Searching among crystals of the CsCl type that contain sulfur for a crystal with a chosen density

The search covers 8 crystals of the CsCl type that contain sulfur and looks for a density of 5.177 g/cm³, allowing 0.200 g/cm³. Candidates are calculated singly with PBEsol, using VASP.

The table below gives the mean atomic mass of each candidate, which is available before the search begins.

```
candidate  mean atomic mass (u)
PbS                       119.6
TlS                       118.2
BeS                        20.5
MgS                        28.2
EuS                        92.0
WS                        108.0
ZnS                        48.7
BaS                        84.7
```

Since, among crystals of the CsCl type that contain sulfur, the density has mostly been higher where the mean atomic mass is higher, the workflow takes this into account when choosing the next candidate.

1. Beginning with PbS, the workflow obtains a density of 8.656 g/cm³.
2. Since the result lies above the target, a crystal with a lower mean atomic mass is taken next: BaS, at 84.7 u, which gives 5.131 g/cm³.

The result matches the target of 5.177 g/cm³ within the tolerance, so the search stops with this crystal.